We're looking among 12 crystals of space group C222 for one with a formation energy of -0.6479 eV/atom, to within 0.0700 eV/atom. We work through them one by one, using PBEsol in VASP.

What we do know up front is the mean atomic mass of every candidate:

| candidate | mean atomic mass (u) |
|---|---|
| ZnPdPb8 | 182.94 |
| Al4GaInAs6 | 61.83 |
| TiC2O6 | 18.65 |
| NiCuSn8 | 107.19 |
| CdNiGe8 | 75.21 |
| NbMo2Si6 | 50.37 |
| Ti8C3N | 36.08 |
| AlSi2O6 | 19.91 |
| Ge2Te6C | 102.54 |
| V2Zn5In | 67.95 |
| NbW2Si6 | 69.90 |
| HfNb2Si6 | 59.20 |

Earlier results for crystals of space group C222 show that those with a higher mean atomic mass mostly have a higher formation energy. We can use that to guide the choice.

First up is CdNiGe8: 0.1052 eV/atom. Too high. Next is Ti8C3N, whose mean atomic mass is lower at 36.08 u, and it gives -0.8642 eV/atom. A straight line through the last two results puts the target at a mean atomic mass of about 44.81 u. The closest remaining candidate is NbMo2Si6, at 50.37 u, and it gives -0.5987 eV/atom. This crystal fits, and the search ends after three runs.